The aim is to find the biaxial strain in the (100) plane at which the volume per atom of Ti3VO8 (C222) reaches 11.312 Å³, within 0.010 Å³. This is determined by calculations with r2SCAN in VASP. Runs can be performed at -2.25, -1.5, -0.75 and 0 %, and at no other setting.

Run 1 is made at -1.5 % and gives 11.126 Å³.
It is known that stretching a crystal usually gives it more volume. As the value was too low, the search moved to 0 %, and the result was 11.309 Å³.
This lies within the tolerance of the target value, and the search ends here.